Setting the volume per atom of Co4Si3Ge (R3) by adjusting the biaxial strain in the (10-10) plane

The aim of this search is to find the biaxial strain in the (10-10) plane at which the volume per atom of Co4Si3Ge (R3) reaches 10.77 Å³, within 0.02 Å³. The question is answered with PBEsol calculations in VASP. For this question, the available settings are -3, -2, -1 and 0 %. Runs at any setting in between cannot be made.

As a starting point, a run at 0 % yields 10.89 Å³. Stretching a crystal usually gives it more volume, as is known from physics. With the current value too high, this fixes the side on which the next setting lies, and −1 % was therefore run. Its result was 10.76 Å³. With this result the target of 10.77 Å³ is met within the tolerance, and the search ends. A closer estimate follows from interpolating between the runs, which gives about −0.92 % for exactly 10.77 Å³.